Using PBEsol in the unnamed plane-wave code, we search for the strain along [001] under uniaxial stress at which the mean nearest-neighbour distance of Pb7SeS6 (C2/m) equals 2.949 Å, give or take 0.001 Å. Since calculations could be done at -1, 0, +1 and +2 % only, the question must be answered among these values.

The first run, at 0 %, gives 2.952 Å.

-1 % is the next choice: the value is too high, and stretching a crystal usually moves its atoms apart. It yields 2.949 Å.

The result is therefore acceptable and no further runs are needed.